The question here is which biaxial strain in the (001) plane brings the density of Zr3N2O3 (Cmcm) to 4.844 g/cm³, within 0.010 g/cm³. We answer it with SevenNet-0 calculations in SevenNet. The possible settings are -1.2, 0, +1.2 and +2.4 %. Runs at other values are not an option.

A first calculation at 0 % yields 4.907 g/cm³.

The value so far is too high. Since stretching a crystal usually lowers its density, the next setting to try is +2.4 %, which gives 4.768 g/cm³.

A linear estimate from the last two runs points to about +1.1 %. The nearest setting we can use is +1.2 %, and it gives 4.838 g/cm³.

This is close enough to the target of 4.844 g/cm³, and the search stops.